Films that contain iodine: locating a target surface energy

Which of 12 films that contain iodine has a surface energy of 0.402 J/m², within 0.020 J/m²? Candidates are calculated one after another with PBEsol in VASP. From earlier calculations, the mean nearest-neighbour distance of every candidate is already known:

| candidate | crystal structure | film | mean nearest-neighbour distance (Å) |
|---|---|---|---|
| Zn2PI(11-20) | R3m | 8.1 Å | 2.361 |
| ScCu2IN2(11-20) | P-6m2 | 9.7 Å | 2.086 |
| Li3ICl2(110) | I4/mmm | 5.5 Å | 2.493 |
| CoNiSbI(11-20) | P3m1 | 5.9 Å | 2.473 |
| AgAuI2(11-20) | R3m | 4.6 Å | 2.674 |
| FeBiI(100) | Pmn2_1 | 5.6 Å | 2.516 |
| RbPbI3(010) | Pnma | 7.1 Å | 3.134 |
| BiSI(010) | Pnma | 4.2 Å | 2.729 |
| Zn2AsI(11-20) | P3m1 | 6.2 Å | 2.435 |
| AgBiPI(11-20) | R3m | 8.1 Å | 2.540 |
| KI(001) | rock salt | 14.0 Å | 3.486 |
| BaSrI2F2(11-20) | R-3m | 4.3 Å | 2.810 |

Earlier results for films that contain iodine show that those with a larger mean nearest-neighbour distance mostly have a lower surface energy. This guides the choice among the candidates. A first calculation, for Zn2AsI(11-20), yields 0.287 J/m². With the result too low, ScCu2IN2(11-20) is chosen for its smaller mean nearest-neighbour distance of 2.086 Å. It returns 0.546 J/m². The last two points, taken on a straight line, suggest a mean nearest-neighbour distance of about 2.280 Å. The best remaining match is Zn2PI(11-20), with 2.361 Å, and its result is 0.333 J/m². Results so far, together with the search rule, put the mean nearest-neighbour distance of the sought crystal between 2.086 Å and 2.361 Å. Among the untried candidates, none lies in this range, so the search stops here after three runs. The closest value, 0.333 J/m², was that of Zn2PI(11-20).